# Candidates among crystals that contain gallium for a wanted band gap

Here is how I searched 9 crystals that contain gallium for a band gap of 0.647 eV, within 0.040 eV. The runs used TPSSh in VASP, one candidate at a time. I didn't relax the structures with the method used here. They had been relaxed with r2SCAN beforehand. Here are the candidates with their known mean atomic masses:

```
candidate           mean atomic mass (u)
GaSb (zinc blende)                 95.74
Ga2CdSiAs4 (I-42m)                 72.45
Ga2CdGeAs4 (I-42m)                 78.02
GaSb (wurtzite)                    95.74
AlGa2Sb2P (P3m1)                   73.49
Ga2CdPbAs4 (I-42m)                 94.84
AlGa2As2P (P3m1)                   57.87
Ga2CdSnAs4 (I-42m)                 83.78
GaIn2Cu3O6 (C2/m)                  48.83
```

Earlier results for crystals that contain gallium show that those with a higher mean atomic mass mostly have a smaller band gap. I used that to pick the next candidate. Ga2CdPbAs4 came first, with a result of 0.000 eV. Too low. Next was AlGa2Sb2P, with a lower mean atomic mass of 73.49 u. The result was 0.805 eV. Drawing a straight line through the last two points gives a mean atomic mass of roughly 77.68 u. Ga2CdGeAs4, at 78.02 u, is the nearest one left. It gave 0.682 eV. This one fits, so I stopped here.